I search for the biaxial strain in the (0001) plane that gives NbWMo (P3m1) a density of 12.96 g/cm³, within 0.02 g/cm³. The runs use PBEsol in VASP 6.6.1. The available runs cover -3, -2, -1 and 0 %, with nothing in between.

I start at 0 % and get 12.84 g/cm³.

The value so far is too low. Since stretching a crystal usually lowers its density, I move to -1 %, which gives 12.96 g/cm³. This lies within the tolerance, so I stop the search.